In this exercise, the biaxial strain in the (100) plane is varied until the strain normal to the plane of ZrSi2GeO8 (P2/m) lies within 0.200 % of 1.028 %. The strain normal to the plane is calculated with PBE in VASP 6.6.1. Runs can only be set up at the following settings: -2, -1, +1 and +2 %.

At +1 %, the first run gives -1.015 %. So far the result is too low, and it is known that a crystal that is stretched in a plane usually gets thinner across it. The search therefore continues with -2 % and obtains 2.145 %.

The last two runs, joined by a straight line, point to about -0.9 %. At -1 %, the nearest setting available, the result is 1.056 %. This result lies within the tolerance, and the search ends here.